Among 13 crystals of four elements, we want one whose volume per atom is 12.9 Å³, within 0.5 Å³. The volume per atom is calculated for each candidate in turn, with PET-OMAD-S in UPET.

The mean atomic mass of each candidate is already known and is listed below.

```
candidate,structure,mean atomic mass (u)
ZnGeAsP,P3m1,60.98
AlGa2SbN4,P3m1,43.03
Ga2CuSiN4,P-6m2,35.89
Na2Cu2TeSe,P4mm,63.27
YAlInN3,Cm,45.45
Mg2HgAsP,P3m1,71.02
ZnCd2Te2Se,Imm2,104.06
Si10GeSn4C,Pm,52.52
Al6GaBN8,Pm,22.16
Zr2TiNbSi4,Pmmm,54.45
Li4AlAgSn2,C2/m,50.00
ZrTaMo2Si8,C222,57.40
Ti8Mo4CN3,P-3m1,51.30
```

For crystals of four elements, earlier results point to a trend: the mean atomic mass and the volume per atom mostly rise together. So a higher mean atomic mass suggests a larger volume per atom, and we pick accordingly.

Starting with Si10GeSn4C, we get a volume per atom of 21.9 Å³.

The result is above target, so a lower mean atomic mass is called for. Al6GaBN8 has 22.16 u and comes out at 10.0 Å³.

A linear estimate from the last two points lands at about 29.56 u for mean atomic mass. The closest remaining candidate is Ga2CuSiN4 (35.89 u), which gives 10.3 Å³.

We fell short, so the next pick has a higher mean atomic mass. That is YAlInN3, with 45.45 u, giving 14.2 Å³.

Linear estimate from the last two results: a mean atomic mass of about 42.26 u. Among the candidates left, AlGa2SbN4 is closest (43.03 u) and gives 12.5 Å³.

That matches the target of 12.9 Å³, and the search ends with this crystal.